# Which of the crystals of three elements reaches the wanted volume per atom

Which of 12 crystals of three elements reaches a volume per atom of 19.7 Å³, within 0.6 Å³? To answer this, the volume per atom is computed with PBE in VASP for one candidate at a time. The mean atomic mass of every candidate is already known and is listed in the table below.

```
candidate	mean atomic mass (u)
K2Fe12P7 (P-6)	45.96
GaTlSe2 (I4/mcm)	108.01
CaHgAs (P-62m)	105.20
Ca5CdNi2 (I4/mcm)	53.77
MnAl3O6 (R3)	23.19
Y4Fe3B6 (R-3m)	45.23
Fe2SO (R-3m)	39.94
Pr3CrCu2 (I4_1/amd)	100.30
LaRu2P2 (I4/mmm)	80.60
Ga4AgPt (P4/mmm)	96.97
ZrHfSi2 (Pmc2_1)	81.47
SmV3Ni2 (P6/mmm)	70.10
```

For crystals of three elements, a higher mean atomic mass has mostly been found together with a larger volume per atom in earlier results. The search uses this to decide which candidate to calculate next.

1. For K2Fe12P7, the first crystal calculated, the volume per atom is 12.6 Å³.
2. With the last result too low, ZrHfSi2 is chosen next for its higher mean atomic mass of 81.47 u. Its calculation gives 17.4 Å³.
3. Drawing a straight line through the two most recent results places the target near a mean atomic mass of 98.49 u. The nearest remaining crystal is Ga4AgPt, at 96.97 u, which yields 19.9 Å³.

Since the result lies within the tolerance around the target of 19.7 Å³, this crystal is the one sought, and the search is complete.